Which of these 13 crystals that contain cadmium has a formation energy of -0.782 eV/atom, give or take 0.050 eV/atom? We work through them one by one with AM05 runs in SIESTA. The candidates with their known mean atomic mass:

| candidate | structure | mean atomic mass (u) |
|---|---|---|
| CdCuO2 | P4/mmm | 52 |
| CsRbCd2Br6 | Fm-3m | 92 |
| Zn5CdTe6 | P31m | 100 |
| ZnCd3Au4 | R-3m | 149 |
| ZnCd3Te2Se2 | P3m1 | 102 |
| Cd2AsF | P-6m2 | 80 |
| Cd2CuAuPb2 | F222 | 150 |
| Zn3CdAu4 | R-3m | 137 |
| ZnCd2HgSe2S2 | R3m | 89 |
| Lu2CdSiO6 | R-3 | 59 |
| ZnCdSeS | R3m | 72 |
| Cd6Se5S | P3m1 | 92 |
| CdCu2SnSe4 | I-42m | 84 |

Earlier work on crystals that contain cadmium suggests a rule of thumb: where the mean atomic mass is higher, the formation energy is mostly higher too. We follow it here.

The first run is ZnCd3Au4, giving -0.108 eV/atom. Too high, so we chose Zn3CdAu4, with a lower mean atomic mass of 137 u. It gives -0.114 eV/atom. Since the value exceeds the target, the next candidate is ZnCd3Te2Se2, whose mean atomic mass is lower at 102 u. Its result is -0.402 eV/atom. Drawing a straight line through the two latest points suggests a mean atomic mass near 56 u. So next is Lu2CdSiO6 (59 u): -2.722 eV/atom. Too low, so we chose Zn5CdTe6, with a higher mean atomic mass of 100 u. It gives -0.281 eV/atom. The last result is above the target, so the search moves to a lower mean atomic mass. Cd2AsF, with 80 u, gives -0.774 eV/atom. So this crystal is the one the search was after. Done after six runs.